We seek the biaxial strain in the (110) plane at which V2CN (P4/mmm) has a mean nearest-neighbour distance of 2.0213 Å, within 0.0020 Å. The answer comes from LDA calculations in SIESTA. The calculations can be done at -2.4, -1.6, -0.8 and 0 % only.

First, a run at 0 %. It gives 2.0372 Å. The current result is too high. Because stretching a crystal usually moves its atoms apart, the search turned to -0.8 %, which gave 2.0209 Å. This is within the tolerance, and the search ends. An interpolation between the runs gives about -0.780 % for exactly 2.0213 Å.